# Which pressure sets the lattice parameter c of WMoTe2S2 (P-6m2) to a given value

Target: lattice parameter c of WMoTe2S2 (P-6m2) equal to 12.58 Å within 0.03 Å, varying pressure. Method LDA, code SIESTA. Only 0, 2, 4 and 6 GPa can be run, and nothing in between.

Starting at 0 GPa gives 12.93 Å. The value so far is too high. Since pressure usually shortens the lattice parameters, the next setting to try is 4 GPa, which gives 12.51 Å. The target lies between the results at 0 GPa and 4 GPa, so next is 2 GPa: 12.68 Å. No setting hits the target. 2 GPa and 4 GPa are neighbours and bracket 12.58 Å, but neither result is within the tolerance. The closest is 4 GPa, at 12.51 Å. Linear interpolation between the two puts the target at about 3.2 GPa.